**Density of SiC (zinc blende) as a function of pressure**

Calculations in VASP with AM05 are used here. They should find the pressure at which SiC (zinc blende) reaches a density of 3.29 g/cm³, within 0.01 g/cm³. Each run must use one of the listed settings. These are 0, 5, 10 and 15 GPa.

First try: 0 GPa. This gives 3.22 g/cm³.

We know that pressure raises the density. The current value is too low. This points to 10 GPa as the next setting. The result is 3.36 g/cm³.

A straight line through the last two runs reaches the target near 5.0 GPa. The closest available setting is 5 GPa. It gives 3.29 g/cm³.

It meets the tolerance. In total the search took three runs.